The minimum direct gap of 9 crystals that contain magnesium is to be calculated with SOGGA in VASP, one candidate at a time, until one meets 2.0 eV within 0.1 eV. Each candidate's mean atomic mass, already known, appears in the table below.

| candidate | mean atomic mass (u) |
|---|---|
| MgZn2SeS2 (I-4m2) | 49.7 |
| MgCN2 (R-3m) | 16.1 |
| MgHg2PbTe4 (R3m) | 142.9 |
| Mg2AlCuSe4 (I-42m) | 56.9 |
| Mg2Zn3TeSe4 (R3m) | 68.8 |
| MgTiO3 (R-3) | 24.0 |
| MgCdO2 (P4/nmm) | 42.2 |
| MgBi2O6 (P4_2/mnm) | 59.8 |
| MgZn3SeS3 (R3m) | 49.4 |

Previous results for crystals that contain magnesium suggest that their minimum direct gap mostly falls as the mean atomic mass rises, being smaller where the mean atomic mass is higher. This relation guided which candidates were tried.

The first calculation, for Mg2AlCuSe4, yields 1.4 eV. This is too low, so a crystal with a lower mean atomic mass comes next: MgZn3SeS3, whose mean atomic mass is 49.4 u. It gives 2.0 eV. This crystal therefore meets the target of 2.0 eV, which completes the search after two runs.